## A search among lithium vacancies for a given defect formation energy: progress report

Among 9 lithium vacancies, we want one with a defect formation energy of 5.041 eV, accepting a deviation of up to 0.100 eV. The candidates are run one by one with PBEsol in VASP 6.6.1.

For each candidate, the outward shift of the neighbours is known from previous calculations, as listed below.

| candidate | crystal structure | defect | mean outward shift of neighbours (Å) |
|---|---|---|---|
| KLiAgI3 | Pmm2 | Li vacancy, cell of 23 atoms | −0.016 |
| Li14P2N6O3 | P-3 | Li vacancy (9-fold site), cell of 24 atoms | −0.066 |
| LiInO2 | I4_1/amd | Li vacancy, +1.2% biaxial strain in the (001) plane, cell of 31 atoms | 0.119 |
| Li2MnF6 | P4_2/mnm | Li vacancy, cell of 35 atoms | 0.057 |
| LiPd2Ge | Heusler | Li vacancy, cell of 31 atoms | −0.044 |
| Li2HfMoO6 | R3 | Li vacancy (3-fold site), cell of 39 atoms | 0.175 |
| Li4GeO4 | Cmcm | Li vacancy (site 1 of 2), cell of 35 atoms | 0.100 |
| Li2AlInS4 | I-4 | Li vacancy (site 2 of 2), cell of 31 atoms | −0.051 |
| LiC6 | P6/mmm | Li vacancy, −3% biaxial strain in the (0001) plane, cell of 41 atoms | −0.014 |

We let earlier results guide the search. For lithium vacancies, those with a larger outward shift of the neighbours have mostly shown a higher defect formation energy.

1. The search begins with the Li vacancy in Li2AlInS4, with a defect formation energy of 3.942 eV.
2. Since the value is too low, we picked the Li vacancy in LiC6, which has a larger outward shift of the neighbours of −0.014 Å. The result is −0.007 eV.
3. Against the rule of thumb, the Li vacancy in LiC6 takes us further from the target. Clearly the outward shift of the neighbours is not the only factor. Since the value is too low, we picked the Li vacancy in Li2HfMoO6, which has a larger outward shift of the neighbours of 0.175 Å. The result is 4.981 eV.

The result lies close enough to 5.041 eV, which makes this crystal the one we wanted. The search ended after three runs.